A screen of films that contain zinc for a chosen electron affinity

Among 11 films that contain zinc, we looked for one with an electron affinity of 3.263 eV, within 0.050 eV. The electron affinity was calculated with PBEsol in Quantum ESPRESSO, candidate by candidate.

Each candidate had a band gap from previous calculations. These values are listed below.

```
candidate,crystal structure,film,band gap (eV)
ZnS(10-10),wurtzite,6.6 Å,2.368
Zn3Hg2SeS4(11-20),R3m,7.9 Å,1.566
Zn2CdSe3(11-20),P3m1,8.2 Å,1.647
ZnCd2SeS2(100),Imm2,4.1 Å,2.162
Zn5Te2Se3(100),Imm2,4.1 Å,2.422
Ta2ZnO6(001),P4_2/mnm,4.6 Å,0.637
ZnHgSe2(11-20),P3m1,6.2 Å,1.495
Zn2SiO4(010),Pbam,14.1 Å,1.986
Zn2TeS(11-20),R3m,8.1 Å,1.863
ScZnAlO4(11-20),R3m,4.8 Å,2.887
Zn2TeSe(100),Pmn2_1,8.3 Å,2.092
```

Among films that contain zinc, a larger band gap had mostly gone with a smaller electron affinity in earlier results. We used this to choose.

The first candidate was Zn2SiO4(010). Its electron affinity came out as 3.709 eV. That was too high. So a crystal with a larger band gap came next: ZnS(10-10), with 2.368 eV. It gave 3.599 eV. The result was above the target. We chose Zn5Te2Se3(100), whose band gap was larger at 2.422 eV. It gave 3.202 eV. The target window for band gap was set at 2.368 eV to 2.422 eV. It followed from the earlier results and the rule that guided the search. No candidate left untried had a band gap inside it. The nearest value was Zn5Te2Se3(100)'s, 3.202 eV. The search ended there.